Calculations with HSE06@PBE in GPAW 26.7.0 tell us at which biaxial strain in the (100) plane the band gap of AlGa3O6 (Cm) equals 4.191 eV within 0.010 eV. PBE provides the relaxed crystal structures that these calculations start from. Only the settings -2.4, -1.6, -0.8 and 0 % are available for a run, and the search stays within them.

At -1.6 %, the first calculation yields 4.336 eV.

Too high, and with only one run we cannot yet choose a direction. At 0 %, the second run yields 4.196 eV. This lies within the tolerance, so the search stops after two runs.